In this example we wanted to know at which biaxial strain in the (001) plane the volume per atom of CuAuSn8 (C222) reached 25.57 Å³, within 0.02 Å³. We answered this with SevenNet-l3i5 calculations in SevenNet 0.13.0. We could only run calculations at -1, -0.5, 0, +0.5 and +1 %, so we limited the search to these settings.

Our first run was at 0 %. It gave 25.47 Å³.

At this point the value was too low. We knew that stretching a crystal usually gives it more volume, so we chose +0.5 % as the next setting, on the side that this pointed to. It gave 25.57 Å³. This was within the tolerance, so the search stopped here.